**Which biaxial strain in the (10-10) plane gives Zr6MnTe2 (P-62m) the wanted density**

I looked for the biaxial strain in the (10-10) plane at which the density of Zr6MnTe2 (P-62m) comes to 7.41 g/cm³, within 0.02 g/cm³, using PET-OMat-S in UPET. The available settings for runs are -3, -1.5, 0, +1.5 and +3 %, and no others.

At -3 %, the first run gives 7.65 g/cm³.

The value so far is too high. Since stretching a crystal usually lowers its density, the next run was 0 %, which gave 7.41 g/cm³.

The target is met at 0 %, with 7.41 g/cm³, after two runs in total.